We search for the shear strain ε_xy that gives CdTe (zinc blende) an energy above the undeformed crystal of 3.5 meV/atom within 0.2 meV/atom. The energy above the undeformed crystal is calculated with LDA in the unnamed code. Only the settings +0.57, +0.86, +1.14, +1.43, +1.71 and +2 % are available for calculation.

At +1.14 %, the first run yields 1.1 meV/atom.

The last result was too low. The relevant physical fact is that the energy rises as the crystal is deformed further. Accordingly, +1.71 % was chosen next. This run gave 2.6 meV/atom.

The change was in the right direction but too small. A run further on, at +2 %, gives 3.5 meV/atom.

This is within the tolerance. The search is complete.